To find, among 11 aluminium vacancies in crystals that contain phosphorus, the one with a defect formation energy of 5.005 eV, within 0.200 eV, I calculated the candidates one by one using PET-OMat-S in UPET. The table below lists the maximum shift of a host atom of each candidate, taken from earlier calculations.

| candidate | crystal structure | defect | max. shift of a host atom (Å) |
|---|---|---|---|
| Na3AlP2 | Ibam | Al vacancy, cell of 23 atoms | 0.372 |
| Al2Ga4PN5 | P3m1 | Al vacancy (next to 1 N), cell of 35 atoms | 0.681 |
| Al8As5P3 | R3m | Al vacancy (site 3 of 8), cell of 47 atoms | 0.117 |
| Al6Sb2As3P | Cm | Al vacancy (site 2 of 6), cell of 35 atoms | 0.732 |
| Al8AsP7 | Pmm2 | Al vacancy (site 5 of 6), cell of 31 atoms | 0.869 |
| Al2SbP | R3m | Al vacancy (next to 3 P and 1 Sb), cell of 27 atoms | 0.512 |
| Al5AsP4 | Imm2 | Al vacancy (next to 1 As and 3 P), cell of 29 atoms | 0.257 |
| Al2In4AsP5 | Pm | Al vacancy (next to 4 P), cell of 23 atoms | 1.009 |
| AlGa3AsP3 | R3m | Al vacancy, cell of 31 atoms | 0.348 |
| Al3PN2 | P3m1 | Al vacancy (site 6 of 6), cell of 35 atoms | 0.422 |
| Al6InAs2P5 | Imm2 | Al vacancy (site 2 of 6), cell of 27 atoms | 0.115 |

The choice was guided by earlier results for aluminium vacancies in crystals that contain phosphorus, where those with a larger maximum shift of a host atom mostly have a lower defect formation energy.

The first candidate was the Al vacancy in AlGa3AsP3, with a defect formation energy of 4.209 eV.

Since the result was below the target, I moved to the Al vacancy in Al5AsP4, with a smaller maximum shift of a host atom of 0.257 Å, and got 4.934 eV.

This is therefore the crystal the search was meant to find, reached after two runs.